Which biaxial strain in the (0001) plane brings the band gap of GaAlN2 (P3m1) to 4.356 eV, give or take 0.010 eV? The answer comes from G0W0@PBE calculations in VASP 6.6.1. All structures were first relaxed with PBEsol, and these relaxed structures were used here. Results are available for -2, -1, 0, +1 and +2 %, and nowhere in between.

The first run, at −2 %, gives 4.383 eV. With the first run at an extreme setting and a result above the target, there is no room to go further out. The search continues with −1 % and obtains 4.350 eV.

This is within the tolerance, so the search ends here. Interpolated between the runs, −1.18 % is roughly where exactly 4.356 eV would be reached.